The question here is which biaxial strain in the (001) plane gives La3Sc3Tl2C2 (P-4m2) an in-plane stress of 3.26 GPa, within 0.40 GPa. We calculate the in-plane stress with PET-OMat-S, using UPET 0.3.1. We can only run the calculations at -3, -1.5, +1.5 and +3 %.

At -1.5 %, our first run yields -1.91 GPa. The current value is too low, and more stretching needs more tensile stress. The next setting is therefore +3 %. It returns 3.25 GPa. Since the value is within the tolerance, the search ends.